ZnCr2S4 (spinel): finding the strain along [001] under uniaxial stress that gives the wanted volume per atom

We look for the strain along [001] under uniaxial stress at which the volume per atom of ZnCr2S4 (spinel) reaches 17.952 Å³, within 0.004 Å³, and answer this with PBE calculations in the unnamed code. We restrict the search to -1.5, -1, -0.5 and 0 %, since the setup allows runs at these settings only.

The first run, at 0 %, gives 18.042 Å³. The current value is too high, and stretching a crystal usually gives it more volume. The next run therefore uses -1 % and returns 17.982 Å³. A linear estimate from the last two runs puts the target near -1.50 %. We run the nearest available setting, -1.5 %, and get 17.952 Å³. The result matches 17.952 Å³ within the tolerance, and the search stops after three runs.